**Determination of the strain along [010] under uniaxial stress at which AlGaIn2Sb4 (Pmm2) reaches a specified mean nearest-neighbour distance**

The question addressed here is what strain along [010] under uniaxial stress gives AlGaIn2Sb4 (Pmm2) a mean nearest-neighbour distance of 2.7104 Å, within 0.0010 Å. It is answered by a sequence of r2SCAN calculations in VASP. Calculations are available only at the following settings: -3, -1.5, 0, +1.5 and +3 %.

The initial setting is 0 %, and the corresponding result is 2.7191 Å.
So far the result is too high. It is known that stretching a crystal usually moves its atoms apart. The search therefore moves to -1.5 %, which yields 2.7103 Å.
This is close enough to the target of 2.7104 Å to satisfy the tolerance. The search therefore ends, having required two runs.
An interpolation between the calculated points places the exact value of 2.7104 Å at roughly -1.48 %.